For AlCo (CsCl type), the task is to find the share of Co replaced by Rh at which the bulk modulus equals 184.3 GPa to within 0.5 GPa. The runs below are PET-OMAD-S calculations done in UPET 0.3.1. Calculations are available at 0, 33.3, 66.7 and 100 % and at no other settings.

The search begins with a run at 66.7 %, which gives 187.5 GPa. That is too high. To find out which way to move, a second run at 0 % is needed. It gives 180.0 GPa.

If we draw a straight line through the last two results, it meets the target at roughly 38 %. We use the closest setting, 33.3 %, and obtain 184.1 GPa. This is within the tolerance, so the search ends after three runs.

For reference, the following table collects every run from this section in the order they were made.

```
share replaced (%)  bulk modulus (GPa)
66.7                             187.5
0                                180.0
33.3                             184.1
```